### Which of the crystals of space group C2/m that contain chlorine has the wanted band gap

The aim is to find, among 12 crystals of space group C2/m that contain chlorine, one with a band gap of 3.600 eV (tolerance 0.200 eV). Each candidate is calculated in turn with LDA in FLEUR. All calculations use structures relaxed previously with PBE+D3(BJ). The mean atomic mass of each candidate is already known:

| candidate | mean atomic mass (u) |
|---|---|
| AlAuCl4 | 61 |
| CuBiCl4 | 69 |
| AlCl3 | 33 |
| MgCdCl4 | 46 |
| ZnCdCl4 | 53 |
| CuCl2 | 45 |
| MgZnCl4 | 39 |
| YCl3 | 49 |
| LiGaCl4 | 36 |
| CdHgCl4 | 76 |
| CuSbCl4 | 55 |
| CaCdCl4 | 49 |

Earlier results for crystals of space group C2/m that contain chlorine show that those with a higher mean atomic mass mostly have a smaller band gap. That guides the choice here.

Starting with CuBiCl4, the band gap comes out as 0.610 eV. Too low. Moving to a lower mean atomic mass, I ran MgCdCl4 (mean atomic mass 46 u) and got 3.598 eV. This crystal meets the target within the tolerance. Total: two runs.